We want to know at which strain along [001] under uniaxial stress the mean nearest-neighbour distance of Zr3HfO8 (P-4m2) comes to 2.0815 Å, allowing a deviation of 0.0006 Å. Calculations with PBE in GPAW give the answer. The set of allowed settings is limited to -2.4, -1.6, -0.8 and 0 %.

The first run, at 0 %, gives 2.0739 Å. The first run was made at an extreme setting, and the result was below the target. This leaves settings on one side only. We therefore try −0.8 % next and obtain 2.0772 Å. A straight line through the last two runs reaches the target at about −1.84 %. The nearest available setting is −1.6 %, which gives 2.0804 Å. The last step went the right way but not far enough. The next run goes further, to −2.4 %, and gives 2.0835 Å. Here the search stops without success. The results for the neighbouring settings −2.4 % and −1.6 % fall on opposite sides of 2.0815 Å, and both miss the tolerance. The closer one is −1.6 %, at 2.0804 Å. A straight-line estimate between them gives about −1.88 %.